Among 13 crystals that contain chlorine, we look for one with a mean nearest-neighbour distance of 2.4153 Å ± 0.0200 Å. Candidates are calculated one by one with PBE+D3(BJ) in VASP. The candidates and their known mean atomic masses:

| candidate | structure | mean atomic mass (u) |
|---|---|---|
| RbK3Se2Br6Cl6 | R3m | 58.5 |
| ZnFeAsCl | Cm | 57.9 |
| TiBr2Cl2 | C2 | 55.7 |
| InBiPCl | R3m | 97.6 |
| ZrTiP2Cl2 | Pmm2 | 45.3 |
| YTaBr7Cl | P1 | 86.5 |
| NbSbCl8 | Cmmm | 49.8 |
| ZrCl3 | P6_3/mcm | 49.4 |
| CuCl2 | R-3m | 44.8 |
| MgCd2Cl6 | P-31m | 51.3 |
| Zn2NCl | P3m1 | 45.1 |
| AgCl | rock salt | 71.7 |
| HgICl | P-4m2 | 121.0 |

In earlier results on crystals that contain chlorine, the mean nearest-neighbour distance was mostly larger for those with a higher mean atomic mass. This trend guides the choice.

The first candidate is InBiPCl, with a mean nearest-neighbour distance of 2.8657 Å. Since the value exceeds the target, we pick ZrTiP2Cl2, with a lower mean atomic mass of 45.3 u. Its result is 2.4969 Å. The last result is above the target, so CuCl2 follows, whose mean atomic mass of 44.8 u is lower. It yields 2.4198 Å. The result meets the target, so this crystal ends the search.